Screening of crystals that contain aluminium for a target effective hole mass

The task is to find, among 11 crystals that contain aluminium, one with an effective hole mass of 1.121 mₑ within 0.060 mₑ. Candidates are calculated one by one with PBE+D3(BJ) in VASP. Structural relaxation preceded these calculations and used PBE.

Earlier calculations give the minimum direct gap of each candidate:

```
candidate	minimum direct gap (eV)
Al4AsP3 (R3m)	2.3
Al3In2As5 (C2)	0.8
Al2InP3 (P3m1)	1.8
Al3Ga2As3P2 (Imm2)	1.4
Al5Sb2As2P (Cm)	1.2
Al3SbAs2 (Pm)	0.9
AlBiO3 (R-3c)	2.7
LaLuAl2O6 (I-42m)	3.9
AlInO3 (R-3c)	2.0
AlGaO3 (R-3c)	2.8
LaAlO3 (R-3c)	4.1
```

Among crystals that contain aluminium, a larger minimum direct gap has mostly gone with a larger effective hole mass in earlier results, and the search uses this as a guide.

The search starts with AlGaO3, which gives 0.772 mₑ. To raise the result, a crystal with a larger minimum direct gap is taken: LaLuAl2O6 (3.9 eV). Its result is 1.108 mₑ. This crystal meets the target of 1.121 mₑ within the tolerance and is the one that was looked for.